The question here is which of 12 crystals that contain gallium has a band gap of 1.32 eV, to within 0.09 eV. We calculate the band gap for one candidate at a time with PBE+D3(BJ) in GPAW 26.7.0. The mean nearest-neighbour distance of each candidate is already known from earlier calculations and is listed below.

| candidate | mean nearest-neighbour distance (Å) |
|---|---|
| GaSe (NiAs type) | 2.741 |
| GaAuTe2 (P4/nmm) | 2.857 |
| GaBP2 (P3m1) | 2.079 |
| AlGa2In5Te3Se5 (Pm) | 2.619 |
| AlGa3P4 (P-43m) | 2.366 |
| AlGa9In2Se12 (P31m) | 2.476 |
| AlGa2N3 (P3m1) | 1.934 |
| K4Ga4Se7S (P3m1) | 2.771 |
| GaInSeS (Pm) | 2.488 |
| AlGa2As3 (P3m1) | 2.462 |
| LiGaO2 (P6_3/mmc) | 1.842 |
| AlGa2P3 (P3m1) | 2.369 |

For crystals that contain gallium, previous results suggest that the band gap is usually smaller when the mean nearest-neighbour distance is larger. This steers the search. The search begins with GaBP2, giving 0.23 eV. The value falls short of the target, which points to a smaller mean nearest-neighbour distance. The next candidate is LiGaO2, with 1.842 Å, giving 2.74 eV. The last two results, taken on a straight line, reach the target at a mean nearest-neighbour distance of approximately 1.976 Å. The candidate closest to this value is AlGa2N3 (1.934 Å), for which the result is 2.18 eV. Outcome: no match. The mean nearest-neighbour distance being sought should lie between 1.934 Å and 2.079 Å, judging by the results and the rule behind the search, yet no untried candidate has a mean nearest-neighbour distance in that interval. The best we managed was 2.18 eV, for AlGa2N3.